Goal: find, among 9 films that contain tungsten, a crystal whose ionisation energy is within 0.10 eV of 7.13 eV. The ionisation energy of each candidate is calculated separately with PBEsol in Quantum ESPRESSO. Values of band gap from earlier calculations are available for all candidates and are shown in the following table.

| candidate | crystal structure | film | band gap (eV) |
|---|---|---|---|
| CaWO4(101) | I4_1/a | 4.7 Å | 4.98 |
| Zr3W2O10(110) | – | 7 Å, W at the surface | 0.30 |
| TaWN2(11-20) | P3m1 | 6.1 Å | 0.00 |
| Sr2ZnWO6(010) | P2_1/c | 5.6 Å | 3.10 |
| Li4WO4(101) | I4/m | 5.8 Å | 1.36 |
| MnWO4(001) | P2/c | 7.5 Å | 0.74 |
| MgWO4(001) | P2/c | 9.9 Å | 3.20 |
| IrWO4(100) | P-42_1m | 9.2 Å | 0.22 |
| BaWO4(001) | I4_1/a | 12.5 Å | 4.59 |

Earlier results for films that contain tungsten show that those with a larger band gap mostly have a higher ionisation energy. This guides the choice of candidates. First, MnWO4(001) is calculated. Its ionisation energy is 5.25 eV. The result falls short of the target. Moving to a larger band gap, we take MgWO4(001) (3.20 eV), which gives 7.19 eV. This crystal meets the target of 7.13 eV, and the search stops here.